### Finding the biaxial strain in the (100) plane that gives NbMo (Cmmm) a chosen minimum optical phonon frequency

For NbMo (Cmmm), the question is which biaxial strain in the (100) plane brings the minimum optical phonon frequency to 183.25 cm⁻¹ within 0.70 cm⁻¹. Calculations with PBE in SIESTA were used to find out. For this part of the report, the only settings that could be modelled were -1.5, 0, +1.5 and +3 %.

Starting at 0 % gives a value of 190.06 cm⁻¹.

This is too high, and one run does not show which way to go, so a second run was made at +1.5 %. It gives 183.23 cm⁻¹. This is close enough to 183.25 cm⁻¹ to meet the tolerance, and so the search ended.